Rb3Bi (Fm-3m): finding the share of Rb replaced by K that gives a chosen lattice parameter a

The task is to find the share of Rb replaced by K that gives Rb3Bi (Fm-3m) a lattice parameter a of 8.885 Å, to within 0.030 Å. The lattice parameter a is calculated with PBE in ABINIT. Runs are possible at 0, 33.3, 66.7 and 100 % and at no other setting.

The first run, at 100 %, gives 8.727 Å. With the first run at the edge of the range and its value too low, one side of the range is closed. The next run is at 33.3 %. Its value is 8.984 Å. The last two runs define a straight line. It meets the target at roughly 59 %, so the next run is at 66.7 %. The value is 8.819 Å. No available setting meets the target of 8.885 Å. The two neighbouring settings 33.3 % and 66.7 % give results on either side of it. Both miss the tolerance. The nearest result is that of 66.7 %, which gives 8.819 Å. Linear interpolation places the target at about 53 %.